Which of 13 crystals of the CsCl type has a Debye temperature of 573.6 K, to within 20.0 K? I answer it with MACE-MPA-0 in MACE, one candidate after another.

From earlier calculations, the candidates have the following values of mean nearest-neighbour distance.

```
candidate  mean nearest-neighbour distance (Å)
MnRh                                      2.64
NbMo                                      2.80
LiPb                                      3.10
MgPd                                      2.75
LuAu                                      3.06
AlFe                                      2.47
FeSi                                      2.36
AlCo                                      2.47
MgAg                                      2.89
LaZn                                      3.26
MnCo                                      2.49
InNi                                      2.73
LiPt                                      2.56
```

For crystals of the CsCl type, earlier results show the Debye temperature mostly falling as the mean nearest-neighbour distance rises. I use this to pick the next candidate.

1. I start with FeSi, which gives 743.9 K.
2. The value is too high. Next is MnRh, with a larger mean nearest-neighbour distance of 2.64 Å, and it gives 399.2 K.
3. From the last two results, a straight line gives about 2.50 Å for the mean nearest-neighbour distance. I take MnCo (2.49 Å), the nearest candidate left, and get 527.5 K.
4. Since the result lies below the target, I pick AlFe, whose mean nearest-neighbour distance is smaller at 2.47 Å. It gives 569.4 K.

It falls within the tolerance, so this crystal is the one, found after four runs.